To find the pressure that brings the density of Bi2TeO6 (Cmce) to 9.03 g/cm³ (within 0.03 g/cm³), I ran a series of r2SCAN calculations in VASP. The only settings I can do runs at are 0, 3, 6 and 9 GPa.

First I tried 0 GPa. That gives 8.83 g/cm³.

So far the value is too low. We know that pressure raises the density, so the next setting I tried was 3 GPa. It gave 9.04 g/cm³.

This is close enough to 9.03 g/cm³, so no further runs were needed.